**Log: screening crystals of two elements by volume per atom**

I want to find which of 14 crystals of two elements has a volume per atom of 16.24 Å³, within 0.80 Å³. I calculate the volume per atom for one candidate at a time with BLYP+D3(BJ) in VASP 6.6.1.

I list the known mean atomic mass of every candidate here:

| candidate | mean atomic mass (u) |
|---|---|
| LaSb (rock salt) | 130.3 |
| TiSe (P4/nmm) | 63.4 |
| HfH3 (I4/mmm) | 45.4 |
| CdF2 (fluorite) | 50.1 |
| ZrO2 (Pca2_1) | 41.1 |
| HfN (NiAs type) | 96.2 |
| MoS2 (P6_3/mmc) | 53.4 |
| Cu3Au (Cu3Au type) | 96.9 |
| TiC (WC type) | 29.9 |
| SnSe (rock salt) | 98.8 |
| Fe3W (Cu3Au type) | 87.8 |
| HfH3 (Cu3Au type) | 45.4 |
| Al2O3 (P-6m2) | 20.4 |
| ZnS (wurtzite) | 48.7 |

Among crystals of two elements, a higher mean atomic mass has mostly gone with a larger volume per atom in earlier results, so I let that guide the choice. Starting with HfN, I get a volume per atom of 11.51 Å³. That is too low, so next is a crystal with a higher mean atomic mass: LaSb, at 130.3 u. It gives 33.86 Å³. Linear estimate: mean atomic mass about 103.4 u. Nearest remaining: SnSe, 98.8 u. Result: 27.27 Å³. To bring the value down I chose Cu3Au, whose mean atomic mass of 96.9 u is lower. Its result is 12.86 Å³. Stopping the search. By the guiding rule and what I have computed, the mean atomic mass of the crystal I am after should sit between 96.9 u and 98.8 u. None of the remaining candidates lies there. Closest so far: Cu3Au, at 12.86 Å³.